We search 12 crystals that contain tantalum for a density of states near the Fermi level of 1.22 states/eV per atom, within 0.05 states/eV per atom, calculating one candidate at a time with SCAN in VASP. For each candidate, the mean nearest-neighbour distance is already known from previous calculations:

| candidate | structure | mean nearest-neighbour distance (Å) |
|---|---|---|
| TaPd | CsCl type | 2.765 |
| TaNb | CsCl type | 2.842 |
| TaW | Cmme | 2.708 |
| TaP | P-62m | 2.415 |
| TaPt | P4/nmm | 2.669 |
| Ta2Co | antifluorite | 2.542 |
| TaP2 | P6/mmm | 2.536 |
| TaNbN2 | Pmm2 | 2.214 |
| Ta3Sb | Pm-3n | 2.698 |
| TaZnO3 | cubic perovskite | 2.139 |
| KLaTa2O6 | Fm-3m | 2.173 |
| TaV2N3 | R32 | 2.097 |

The choice of candidate follows a pattern seen earlier for crystals that contain tantalum. Where the mean nearest-neighbour distance is larger, the density of states near the Fermi level is mostly higher as well.

The first candidate is TaNbN2, with a density of states near the Fermi level of 0.04 states/eV per atom. This is too low, so a crystal with a larger mean nearest-neighbour distance is next: TaNb, with 2.842 Å. It gives 1.37 states/eV per atom. A straight line through the last two results puts the target at a mean nearest-neighbour distance of about 2.771 Å. Of the remaining candidates, TaPd comes nearest, with 2.765 Å, and it gives 1.21 states/eV per atom. The search stops here, since this crystal meets the requirement. It took three runs.